Finding a set longitudinal speed of sound among crystals of three elements

This entry searches 16 crystals of three elements for one with a longitudinal speed of sound of 6.52 km/s, within 0.30 km/s. Candidates are calculated one by one with PET-MAD-S 1.6+D3(BJ) in UPET.

Volume per atom for each candidate, from earlier calculations:

| candidate | volume per atom (Å³) |
|---|---|
| Al5AsN4 (I-4) | 12.2 |
| CdSiAs2 (I-42d) | 23.6 |
| In2SbP (R3m) | 29.6 |
| Hg7Se2S5 (I-4m2) | 26.7 |
| Ca2AgSb (Heusler) | 26.1 |
| ZrPtGe (half-Heusler) | 19.3 |
| Hf3Si3N8 (R-3m) | 10.6 |
| Hg3SeS2 (P3m1) | 26.8 |
| ZnGeN2 (R3m) | 11.4 |
| Sc4GaN5 (I4/mmm) | 10.8 |
| Cs2SnF6 (Fm-3m) | 20.8 |
| Si3Sn3N8 (P-6) | 13.0 |
| Ga3In2Sb5 (I-4m2) | 30.8 |
| Al2InBi3 (I-4m2) | 33.7 |
| Sc2AlN3 (P-3m1) | 10.1 |
| MgSiO3 (R-3) | 8.7 |

For crystals of three elements, earlier results indicate that the longitudinal speed of sound is mostly lower where the volume per atom is larger. The search uses this to decide which candidate to try.

The first candidate is Sc4GaN5. Its longitudinal speed of sound is 9.31 km/s. The result is above the target. ZrPtGe has a larger volume per atom (19.3 Å³) and is tried next. It gives 4.66 km/s. A straight line through the last two points meets the target near a volume per atom of 15.9 Å³. Among those left, Si3Sn3N8 is nearest with 13.0 Å³. Its result is 6.65 km/s. This crystal meets the target. Done.